At which biaxial strain in the (0001) plane does the strain normal to the plane of WN (WC type) come to 0.889 %, within 0.100 %? PBE calculations in SIESTA 5.4.2 were used to find out. The calculations could be set up at -1.6, -0.8, +0.8 and +1.6 % and at no other settings.

The starting point was +0.8 %. The result was -0.623 %. Because a crystal that is stretched in a plane usually gets thinner across it, and because the value so far was too low, the search continued with -0.8 %. This run gave 0.512 %. A straight line through the last two runs reached the target at about -1.33 %. The nearest available setting was -1.6 %, which gave 1.100 %. Although 0.889 % fell between the results for -1.6 % and -0.8 %, neither was within the tolerance, and these two settings were adjacent. The closest run was -1.6 %, which gave 1.100 %. By linear interpolation, the target corresponded to about -1.31 %.